## Determination of the biaxial strain in the (010) plane that yields a target density in Sr2Mn2O5 (Pbam)

This study seeks the biaxial strain in the (010) plane that brings the density of Sr2Mn2O5 (Pbam) to 5.091 g/cm³, within 0.007 g/cm³, by means of MACE-MPA-0 calculations with MACE. Calculations could be carried out only at -1.5, -0.75, 0, +0.75 and +1.5 %.

We begin at -1.5 %, which gives 5.124 g/cm³. The current value is too high. As stretching a crystal usually lowers its density, the appropriate next setting is -0.75 %, for which the calculation returned 5.089 g/cm³.

This falls within the tolerance, and the search is accordingly concluded. From the interpolated results, exactly 5.091 g/cm³ corresponds to a setting of about -0.793 %.